The aim was to find the strain along [001] under uniaxial stress at which ScInN2 (P-4m2) attained a band gap of 2.295 eV within 0.006 eV. Calculations were performed with r2SCANh in VASP. The calculations were carried out on structures relaxed with PBEsol. Only the settings -1.2, 0, +1.2 and +2.4 % were available for the calculations.

A first calculation was performed at 0 % and yielded 2.336 eV. The first value was too high. To find the direction of change, a run at −1.2 % was added, yielding 2.372 eV. A linear estimate from the last two runs placed the target near +1.4 %. The run at +1.2 %, the closest available setting, yielded 2.297 eV. With this value within the tolerance, the search ended.